Which pressure gives C4S3Cl4 (P-1) the right lattice parameter c

Here we're looking for the pressure that gives C4S3Cl4 (P-1) a lattice parameter c of 8.41 Å, within 0.02 Å. The calculations are done with HSE06+D3 in VASP. Keep in mind that the choices are 0, 1, 2 and 3 GPa. We can't do a run at any other setting.

We start at 0 GPa and get 8.76 Å. The value so far is too high, and we know that pressure usually shortens the lattice parameters. That points us to 1 GPa, which gives 8.57 Å. A straight line through the last two runs hits the target at about 1.8 GPa. The nearest setting we can use is 2 GPa, which gives 8.48 Å. A linear estimate based on the last two runs says about 2.8 GPa. The nearest setting we have is 3 GPa, giving 8.41 Å. That's within the tolerance of the target, so we can stop here.

For reference, this is the full list of runs, kept in the order we ran them.

\begin{tabular}{lr}
\hline
pressure (GPa) & c (Å) \\
\hline
0 & 8.76 \\
1 & 8.57 \\
2 & 8.48 \\
3 & 8.41 \\
\hline
\end{tabular}